Pressure and the lattice parameter a of CdPbS2 (P3m1): locating a target value

Find the pressure for which the lattice parameter a of CdPbS2 (P3m1) equals 4.115 Å, within 0.007 Å. The calculations use PBEsol and run in VASP. The runs can be done at 0, 0.5, 1 and 2 GPa. No other settings are possible.

Start with 0 GPa. The calculation returns 4.167 Å. The value so far is too high. We know that pressure usually shortens the lattice parameters. So the next setting is 1 GPa, on the side this points to. It gives 4.129 Å.

This is closer, but the target is not yet reached. We go further, to 2 GPa. There we get 4.093 Å. The search ends without a match. The results for 1 GPa and 2 GPa lie on either side of 4.115 Å. Both miss the tolerance. We report 1 GPa, which comes closest with 4.129 Å. Drawing a straight line between the two results gives about 1.39 GPa for the target.